**Selection among crystals that contain zirconium of a crystal with a prescribed minimum direct gap**

A minimum direct gap of 0.71 eV, within 0.10 eV, is to be found among 10 crystals that contain zirconium. Calculations with PBEsol in VASP 6.6.1 are carried out for one candidate at a time.

Values of the formation energy are available from earlier calculations for all candidates and are summarised in the following table.

```
candidate	structure	formation energy (eV/atom)
Ba2SrZr3O9	Cmm2	-3.40
CaZr2PbS6	Pmm2	-1.32
Zr3TiO8	R-3m	-3.36
SrZr2PbS6	Pmm2	-1.38
Sr2ZrTi2SnPb2O12	I4mm	-2.64
Sr2ZrPbO6	Fm-3m	-2.55
Zr2HfTiSe8	I-42m	-1.03
Zr2TiGeO8	I-4	-3.03
Mg2ZrTiO6	I4mm	-2.85
NaLaZr2O6	I-42m	-3.26
```

In earlier results for crystals that contain zirconium, the minimum direct gap mostly falls as the formation energy rises, a higher formation energy going with a smaller minimum direct gap. This trend guides the selection.

The calculation is first performed for Sr2ZrTi2SnPb2O12, yielding a minimum direct gap of 1.78 eV. The value is too high. The next candidate is therefore SrZr2PbS6, whose formation energy is higher, at -1.38 eV/atom, and for which 0.68 eV is obtained. The result lies within the tolerance of the target, so this is the crystal that was looked for, and the search is concluded after two runs.